The aim was to identify the pressure at which Nb2C (CdI2 type) has a basal-plane product of resistivity and mean free path of 21.8 ×10⁻¹⁶ Ω m², within 0.2 ×10⁻¹⁶ Ω m². To this end, PBE calculations were carried out with Quantum ESPRESSO 7.5. The available settings are restricted to 0, 3, 6 and 12 GPa.

A first run at 0 GPa gave 22.8 ×10⁻¹⁶ Ω m². The first run sat at the edge of the available settings and exceeded the target. The search therefore moved inward to 6 GPa, where the result was 20.8 ×10⁻¹⁶ Ω m².

A straight line through the last two runs reaches the target at about 3.0 GPa. The nearest available setting, 3 GPa, gave 21.9 ×10⁻¹⁶ Ω m². With this value, the target is reproduced within the tolerance, and the search was terminated.